The target is a change in volume per atom of -0.507 %, with a tolerance of 0.040 %. We compute candidates from 10 copper-doped crystals that contain gold one after the other, using PET-MAD-S 1.6 in UPET 0.3.1. The following table gives the distance to the site's neighbours of the candidates, as obtained in earlier calculations.

| candidate | crystal structure | defect | mean distance to neighbours (Å) |
|---|---|---|---|
| Mg4Ag3Au | Im-3m | Cu-doped, cell of 32 atoms | 2.778 |
| Ag3Au | I4/mmm | Cu-doped, cell of 32 atoms | 2.859 |
| LaAu | Cmcm | Cu-doped, −0.5% biaxial strain in the (001) plane, cell of 24 atoms | 3.105 |
| ThAl2Au2 | P4/nmm | Cu-doped, cell of 30 atoms | 2.477 |
| AlGaAu | R-3m | Cu-doped, cell of 24 atoms | 2.525 |
| TiAu | P4/nmm | Cu-doped, cell of 32 atoms | 2.952 |
| In3Au4Sn3 | P3m1 | Cu-doped, cell of 30 atoms | 2.768 |
| AgAu7 | Fm-3m | Cu-doped, cell of 32 atoms | 2.869 |
| CsAu | CsCl type | Cu-doped, cell of 32 atoms | 3.715 |
| AuPd | P4/nmm | Cu-doped, cell of 32 atoms | 2.782 |

Among copper-doped crystals that contain gold, a larger distance to the site's neighbours mostly goes with a larger change in volume per atom, according to earlier results. We use this to pick the next candidate.

The first candidate is Cu-doped AgAu7, and its change in volume per atom comes out as -1.006 %. Since the result is too low, we go to a larger distance to the site's neighbours: Cu-doped LaAu, at 3.105 Å, gives -0.610 %. This is too low, so we take a crystal with a larger distance to the site's neighbours next: Cu-doped CsAu, whose distance to the site's neighbours is 3.715 Å. It gives 0.020 %. We end the search after three runs with no crystal found. Applied to the values obtained, the rule that guides the search requires a distance to the site's neighbours between 3.105 Å and 3.715 Å. All untried candidates lie outside this window. The closest value is Cu-doped LaAu's, -0.610 %.